The aim is to locate the strain along [001] under uniaxial stress for which the volume per atom of GaAlN2 (P-4m2) comes to 10.887 Å³ within 0.005 Å³, using PBEsol in Quantum ESPRESSO 7.5. Runs are only possible at -3, -2, -1 and 0 %, so the answer has to come from one of those settings.

At 0 %, the first result is 10.920 Å³.

Because stretching a crystal usually gives it more volume, a result that is too high points toward -1 %. Running that setting gives 10.888 Å³. That meets the target within the tolerance, so we can stop here.